A crystal with a mean nearest-neighbour distance of 2.2656 Å (tolerance 0.0300 Å) is sought among 13 crystals that contain hafnium. Each candidate is calculated in turn, using PBEsol in SIESTA 5.4.2.

The mean atomic mass, already known, is listed for each candidate:

| candidate | mean atomic mass (u) |
|---|---|
| HfTi2Ni3Sn3 (Imm2) | 90 |
| HfTi2CN2 (C2/c) | 52 |
| ZrHf2TiO8 (Pmm2) | 52 |
| HfSi3O8 (Cmmm) | 33 |
| Hf3SnO8 (P4/mmm) | 65 |
| Hf3Ti2Si3 (P6_3/mcm) | 89 |
| Hf2V2Si3Ge (Pm) | 77 |
| HfTiSi2O8 (Cmmm) | 34 |
| ZrHfTa2Si4 (Pmm2) | 93 |
| Zr2HfO6 (P-3m1) | 51 |
| BaHfCCl (R3m) | 91 |
| Zr2HfN3 (Immm) | 67 |
| SrHfAl2O6 (P4/mmm) | 42 |

The selection was guided by earlier results for crystals that contain hafnium, according to which those with a higher mean atomic mass mostly have a larger mean nearest-neighbour distance.

The first candidate is Zr2HfO6. Its mean nearest-neighbour distance comes out as 2.1850 Å. The value falls short of the target. A higher mean atomic mass is chosen, that of HfTi2CN2 (52 u), giving 2.1399 Å. The result for HfTi2CN2 moved away from the target, against the rule of thumb. The mean atomic mass is therefore not all that counts. The search is continued. Since the result is too low, Hf3SnO8 follows, its mean atomic mass being higher at 65 u. It gives 2.1883 Å. A straight line through the last two results puts the target at a mean atomic mass of about 86 u. Of those left, Hf3Ti2Si3 comes nearest (89 u) and gives 2.6599 Å. By the linear estimate, the mean atomic mass should be about 69 u. Nearest among the remaining crystals: Zr2HfN3, 67 u, giving 2.2535 Å. With this result the search ends, since this crystal is the one being looked for.